Which of the crystals of four elements reaches a given minimum direct gap

The runs below search 11 crystals of four elements for one whose minimum direct gap is 3.51 eV, allowing 0.10 eV either way. Each run covers one candidate and uses HSE06 in VASP 6.6.1. All crystal structures in this set come from an earlier relaxation with PBEsol.

The table below lists the mean atomic mass of each candidate, which was known before the search began.

```
candidate,structure,mean atomic mass (u)
MgZnSeS,R3m,50
Zn2Cd4Se3S3,P3m1,76
BaHf2PbO6,Pmm2,80
Al2InSb2As,Imm2,81
Sr2TiBr2N2,I4/mmm,59
Ba2LiScO4,P4/mmm,49
BaSr2Ti3O9,P-3m1,40
Cd3Hg2SeS4,R3m,95
LaCN2F,Cmcm,40
Ga2InSbAs2,I-4m2,88
Y2ScGaN4,C2/m,44
```

Within crystals of four elements, previous results show an opposite trend between the two properties: as the mean atomic mass increases, the minimum direct gap mostly decreases. The next candidate is chosen with this in mind.

The first candidate is MgZnSeS, and its minimum direct gap comes out as 2.01 eV.

To bring the result up, the search picks a crystal with a lower mean atomic mass: BaSr2Ti3O9 (40 u). It gives 3.48 eV.

This crystal fits the search, and no further candidates are needed.